Target: a work function of 6.785 eV for GeO2 (I4_1/amd), within 0.004 eV. The setting to vary is the thickness of a film with (001) faces. All runs use PBE+D3 in CP2K 2026.2. The search is limited to 4.6, 6.8, 9.1 and 11.4 Å. Runs cannot be made at any other setting.

First run: at 6.8 Å, the value is 6.835 eV. The result lies above the target. A second setting is needed to see the trend. At 11.4 Å, the value is 6.873 eV.

Wrong direction. The next run goes to the other side, at 4.6 Å. It gives 6.787 eV. This is within the tolerance. The search ends.